Aim: find the biaxial strain in the (001) plane at which Zn3P2 (Ia-3) has a mean nearest-neighbour distance of 2.346 Å (tolerance 0.001 Å). Method: PET-MAD-S 1.6+D3(BJ), run in UPET. Calculations are limited to the settings 0, +1, +2 and +3 %.

First run at 0 %: 2.340 Å.

+1 % next, because the value is too low and stretching a crystal usually moves its atoms apart. Result: 2.346 Å. Inside the tolerance, so search finished. Total: two runs.